Calculations with rev-vdW-DF2, performed in Quantum ESPRESSO, are used to find the pressure at which BN (P6_3/mmc) has a band gap of 3.288 eV, allowing a deviation of 0.010 eV. Calculations are available only at the settings 0, 0.5, 1 and 2 GPa.

At 0 GPa, the first calculation yields 3.534 eV. First run: extreme setting, value too high. Only the settings on one side remain, so 1 GPa comes next. Result: 3.408 eV. From the last two runs, a linear estimate puts the target at roughly 1.95 GPa. At 2 GPa, the nearest setting available, the result is 3.295 eV. This is close enough to the target of 3.288 eV, and the search stops.